Here the question is which of 11 crystals of space group P3m1 gives a Fermi velocity of 2.85 ×10⁵ m/s. A deviation of 0.20 ×10⁵ m/s is allowed. The Fermi velocity is calculated candidate by candidate, using PBE in SIESTA.

The mean atomic mass is already available for all candidates. The table gives it.

| candidate | mean atomic mass (u) |
|---|---|
| TaWC | 125.6 |
| NbWC | 96.3 |
| TiNbN2 | 42.2 |
| VWCO | 65.7 |
| GaAuS2 | 82.7 |
| ZnCoO2 | 39.1 |
| ZnCuO2 | 40.2 |
| Co2NiIr | 92.2 |
| VWC | 82.3 |
| NiAuPdSn | 120.2 |
| NbCrN2 | 43.2 |

Earlier results cover crystals of space group P3m1. In them, the Fermi velocity is mostly higher where the mean atomic mass is higher. This helps decide which candidate to try. The first candidate is ZnCuO2. Its Fermi velocity comes out at 2.05 ×10⁵ m/s. The value is too low. The next crystal, NbCrN2, has a higher mean atomic mass: 43.2 u. It gives 3.44 ×10⁵ m/s. The value is too high. The next crystal, TiNbN2, has a lower mean atomic mass: 42.2 u. It gives 2.85 ×10⁵ m/s. The search ends here. This crystal is the one sought.